### Progress report: pressure and the minimum direct gap of RbHf2GaO6 (P4/mmm)

This part concerns RbHf2GaO6 (P4/mmm). Using PBEsol calculations in VASP 6.6.1, I search for the pressure at which its minimum direct gap is 1.74 eV, give or take 0.01 eV. My runs are restricted to 0, 2.5, 5, 7.5 and 10 GPa.

I started at 0 GPa, which gives 1.80 eV.
Since the first value, taken at one end of the available settings, was too high, the remaining candidates all lie on a single side. Next comes 2.5 GPa, and it gives 1.78 eV.
From a straight line through the two most recent points, the target should be near 7.5 GPa. Running at 7.5 GPa, the closest available setting, gives 1.74 eV.
With 1.74 eV at 7.5 GPa, the target of 1.74 eV is met. In all I made three runs.